**Crystals that contain indium with a specified minimum direct gap**

Target: minimum direct gap = 0.415 eV ± 0.030 eV. Candidates: 14 crystals that contain indium. Method: r2SCAN+rVV10 in VASP, one candidate per run. Structures: relaxed with r2SCAN+D3(BJ) prior to these calculations.

The following table gives the known mean atomic mass of all candidates.

| candidate | mean atomic mass (u) |
|---|---|
| Ga7InSe8 (P3m1) | 77.2 |
| Ga4In4Se7S (Pm) | 82.7 |
| In2Se3 (Cmc2_1) | 93.3 |
| InCuI4 (C2/m) | 114.3 |
| GaInTeSe (P6_3mc) | 97.8 |
| InTe (P-6m2) | 121.2 |
| In2Te3 (Cmc2_1) | 122.5 |
| In4Se3S (Cm) | 91.0 |
| InTe (R-3m) | 121.2 |
| GaInS3 (Cmc2_1) | 56.1 |
| InS (P6_3/mmc) | 73.4 |
| In2SeS (Pm) | 85.2 |
| Ga2In4TeSe5 (Cm) | 93.4 |
| GaInTe2 (P6_3mc) | 109.9 |

Earlier results for crystals that contain indium show that those with a higher mean atomic mass mostly have a smaller minimum direct gap. This guides the choice of the next candidate. The first run, on Ga7InSe8, yields 1.226 eV. The value is above the target, which calls for a higher mean atomic mass. InCuI4, at 114.3 u, gives 0.412 eV. This crystal is the one sought, and the search ends after two runs.